# Density of crystals that contain silicon: search for a target value

The search looks among 12 crystals that contain silicon for one with a density of 6.2 g/cm³, within 0.3 g/cm³. Candidates are calculated one by one with MACE-MPA-0 in MACE 0.3.16.

The candidates and their known mean atomic masses are:

| candidate | mean atomic mass (u) |
|---|---|
| Nb2Co2NiPtSi4 (C222) | 67.0 |
| SiSnS4 (P2) | 45.8 |
| Hf3NiSi4 (Pm) | 88.3 |
| Hf3PtSi4 (Pm) | 105.4 |
| HfTiSi4 (C2/m) | 56.4 |
| SiSb2O5 (Cmc2_1) | 44.0 |
| Ni4Pt3SiGe3 (P3m1) | 96.9 |
| ZrMoSiN (R3m) | 57.3 |
| InFe2Co4Si (R-3m) | 61.3 |
| PdSi (P4/nmm) | 67.3 |
| CoPtSi4 (P4/mmm) | 61.1 |
| SiO2 (Pccn) | 20.0 |

Among crystals that contain silicon, a higher mean atomic mass has mostly gone with a higher density in earlier results. The search uses this to pick the next candidate. The search starts with Hf3NiSi4, which gives 9.1 g/cm³. Since the value is above the target, InFe2Co4Si is chosen for its lower mean atomic mass of 61.3 u. Its result is 8.3 g/cm³. The target lies below this value, so SiSb2O5, at a lower mean atomic mass of 44.0 u, is calculated next: 5.1 g/cm³. A straight line through the last two results puts the target at a mean atomic mass of about 49.9 u. SiSnS4 comes nearest among those left, at 45.8 u, and gives 2.9 g/cm³. With SiSnS4, the result moves the wrong way despite the rule of thumb, so the mean atomic mass does not explain everything. The search proceeds. With the value too low, the next candidate is ZrMoSiN, with a higher mean atomic mass (57.3 u). It yields 6.6 g/cm³. The last two results, joined by a straight line, point to a mean atomic mass of about 56.1 u. HfTiSi4, at 56.4 u, is the closest left and gives 6.1 g/cm³. This crystal meets the target of 6.2 g/cm³, so the search stops here.